Problem: at which biaxial strain in the (001) plane does the volume per atom of Ti2TaMoSi4 (Pmm2) reach 14.721 Å³, within 0.020 Å³? We answer this with calculations using PET-OMAD-S in UPET. Only the settings -1.5, -0.75, 0, +0.75 and +1.5 % are available for the calculations.

A first calculation at 0 % yields 14.660 Å³. The value so far is too low. We know that stretching a crystal usually gives it more volume. This tells us which side to search. The next setting is +0.75 %, and it gives 14.732 Å³. The value matches the target within the tolerance. The search is complete after two runs. If we interpolate between the runs, the exact value 14.721 Å³ lies at roughly +0.635 %.